The biaxial strain in the (100) plane at which the minimum direct gap of Si3GeO8 (C2/m) reaches 3.71 eV, within 0.03 eV, is sought by calculations with PBE in the unnamed plane-wave code. Structural relaxation had been carried out separately, with PBEsol, prior to these calculations. Runs are possible only at the following settings: -1, 0, +1 and +2 %.

The search is started at 0 %, where 3.90 eV is obtained.

This is too high, and one run does not show which way to go, so a second run is made at −1 %. It gives 4.11 eV.

By linear estimate, the target should be reached at about +0.9 %. The next run is therefore made at +1 %, which gives 3.71 eV.

This is within the tolerance, and the search ends after three runs.